We ask at which biaxial strain in the (0001) plane the in-plane stress of Pb2TeSe (R-3m) reaches −0.535 GPa, within 0.050 GPa, and answer this with PET-OMat-S calculations in UPET. No settings other than -1, -0.5, +0.5 and +1 % were considered in the runs.

The first run, at +1 %, gives 0.499 GPa.
The current value is too high, and the physics offers a clear guide here: more stretching needs more tensile stress. Following this, the search turns to +0.5 %, where the value is 0.236 GPa.
The last two runs, joined by a straight line, point to roughly −0.97 %. At −1 %, the closest setting available, the value is −0.566 GPa.
The value falls within the tolerance, and the search stops here, having used three runs.

The table below lists every run described above, in the order in which it was carried out.

| strain (%) | in-plane stress (GPa) |
|---|---|
| 1 | 0.499 |
| 0.5 | 0.236 |
| −1 | −0.566 |